Among 9 films with (11-20) faces, we are looking for one with a surface energy of 0.68 J/m², within 0.10 J/m². We compute the surface energy for one crystal after another, using PET-MAD-S 1.6 in UPET 0.3.1.

Each candidate's mean nearest-neighbour distance is already known from earlier calculations, and the table collects them:

```
candidate,crystal structure,film,mean nearest-neighbour distance (Å)
Al4SbAsP2(11-20),R3m,6.1 Å,2.402
NbN(11-20),WC type,4.4 Å,2.113
SrSi2(11-20),R-3m,7.8 Å,2.595
TaNbC2(11-20),P-6m2,7.5 Å,2.144
NbSbF(11-20),R3m,4.6 Å,2.334
ZnCdTe2(11-20),P3m1,6.6 Å,2.650
Zn2TeS(11-20),R3m,4.0 Å,2.341
Cd5Te2Se2S(11-20),R3m,6.7 Å,2.627
CuAuSnBi(11-20),P3m1,6.7 Å,2.674
```

Among films with (11-20) faces, earlier results show that a larger mean nearest-neighbour distance mostly comes with a lower surface energy. This guides which candidate we try next.

Our first choice is TaNbC2(11-20), and we get 2.87 J/m². The result exceeds the target, so a larger mean nearest-neighbour distance is needed. SrSi2(11-20) has 2.595 Å and gives 0.99 J/m². From the last two results, a straight line says we need a mean nearest-neighbour distance of roughly 2.669 Å. Among the remaining crystals, CuAuSnBi(11-20) is nearest with 2.674 Å. Its result is 0.66 J/m². This is the crystal we were looking for, so the search ends here.